For Y2O3 (R-3c), I searched for the share of Y replaced by Ga that brings the density to 5.85 g/cm³ ± 0.01 g/cm³. All runs used SevenNet-l3i5 in SevenNet 0.13.0. In this setup, runs are possible only at 0, 25, 50, 75 and 100 %.

I started at 0 % and obtained 5.01 g/cm³. Because the first result was too low at the extreme setting, only one side of the range is left to search. I took 50 % next and obtained 5.83 g/cm³.

The direction was right, the step too small. At 75 % I obtained 5.88 g/cm³. This search stops without a setting that meets the tolerance. The target of 5.85 g/cm³ falls between the results of the adjacent settings 50 % and 75 %, and neither is close enough. The best available is 50 %, which gave 5.83 g/cm³. A linear estimate between them places the target at about 60 %.